Our task is to find, among 11 crystals of space group Cm, a crystal with a volume per atom of 12.812 Å³, within 0.700 Å³. Each candidate gets its own LDA calculation in GPAW 26.7.0. For each candidate, the mean atomic mass is already known. Here it is:

```
candidate,mean atomic mass (u)
MnHg2Te3,139.8
AlGa3O6,33.2
Al3GaAsP3,39.8
SiGeN2O,28.9
TaWMoAsP2,99.6
Al2InBi2As,110.3
Be6TeSe5,48.0
Be2TeSe,56.1
Si7Ge8C,49.4
B4AsP3,26.4
Zn4CdTe3Se2,91.5
```

Among crystals of space group Cm, a higher mean atomic mass mostly goes with a larger volume per atom, judging by earlier results. That guides our choice here.

The first candidate is Si7Ge8C, which gives 19.455 Å³. Too high. We move to a lower mean atomic mass and take B4AsP3, whose mean atomic mass is 26.4 u. It gives 11.806 Å³. A straight line through the last two results puts the target at a mean atomic mass of about 29.4 u. Of the crystals left, SiGeN2O comes nearest, at 28.9 u, and gives 12.649 Å³. This crystal meets 12.812 Å³, and we need to look no further.